**Density of Ga3InAs4 (Cm) as a function of biaxial strain in the (100) plane**

For Ga3InAs4 (Cm), the aim is a density of 5.278 g/cm³ within 0.010 g/cm³, reached by varying the biaxial strain in the (100) plane. The runs use rSCAN in VASP. Runs can be carried out at -0.8, 0, +0.8 and +1.6 %, and at no other setting.

A first calculation at -0.8 % yields 5.419 g/cm³. It is known that stretching a crystal usually lowers its density. As the result so far is too high, the search moves to 0 %, where the value is 5.350 g/cm³. A straight line through the last two runs reaches the target at about +0.83 %. The nearest available setting is +0.8 %, which gives 5.283 g/cm³. This is within the tolerance, and the search ends after three runs.